Searching crystals that contain niobium for a chosen bulk modulus

The task is to find, among 10 crystals that contain niobium, a crystal whose bulk modulus is 262.61 GPa, to within 5.00 GPa. Each candidate is calculated in turn with PET-MAD-S 1.6 in UPET 0.3.1.

We begin with what is already known. Earlier calculations provide the formation energy for every candidate, and these values are collected here.

```
candidate    structure  formation energy (eV/atom)
Ti3NbSi2Ge2         Pm                      −0.465
ZrHfNbN3          I4mm                      −1.698
TiNbAlC            R3m                      −0.708
NbVC2           P4/mmm                      −0.575
TaNb4N5             Cm                      −1.369
HfTa2NbN4         Cmmm                      −1.263
Nb2SeS           P-6m2                      −0.890
TiNbRu2         P4/mmm                      −0.547
Nb3AlPtMo3        Pmm2                      −0.314
Ta3NbC4           Pmmm                      −0.728
```

For crystals that contain niobium, a higher formation energy has mostly gone together with a lower bulk modulus in earlier results. We use this to decide which candidate to try.

Our first choice is TiNbRu2, and its bulk modulus turns out to be 168.75 GPa.

Below the target: a lower formation energy is needed, and TaNb4N5, at −1.369 eV/atom, gives 265.19 GPa.

That is close enough to 262.61 GPa, and the search ends with this crystal.